There are 8 crystals of three elements to choose from, and the target is a mean nearest-neighbour distance of 2.5638 Å, within 0.0300 Å. Each candidate gets its own PBEsol calculation in GPAW 26.7.0. For every candidate, the mean atomic mass is known in advance, as follows.

| candidate | mean atomic mass (u) |
|---|---|
| Cu5AuBr6 (P3m1) | 82.8 |
| AlPO4 (P3_221) | 20.3 |
| Si2GeN4 (I-42d) | 26.4 |
| CuAu2Sn3 (C2/m) | 135.6 |
| NiSbS (P2_13) | 70.8 |
| NiPdGe (P4/nmm) | 79.2 |
| TiAl2Ni (Pmc2_1) | 40.1 |
| ZrMoC2 (P-6m2) | 52.8 |

Guided by earlier results for crystals of three elements, the search relies on the finding that those with a higher mean atomic mass mostly show a larger mean nearest-neighbour distance.

First up is NiSbS, with a result of 2.3984 Å.

Since the value is below the target, Cu5AuBr6 follows, its mean atomic mass of 82.8 u being higher. It returns 2.4222 Å.

To bring the value up, a crystal with a higher mean atomic mass is chosen: CuAu2Sn3, at 135.6 u. It gives 2.7094 Å.

In the end, no crystal turned up. Between 82.8 u and 135.6 u is where the mean atomic mass of the sought crystal ought to fall, according to both the rule behind the search and the values obtained so far, but every candidate not yet tried lies outside that band. The best near miss was Cu5AuBr6, at 2.4222 Å.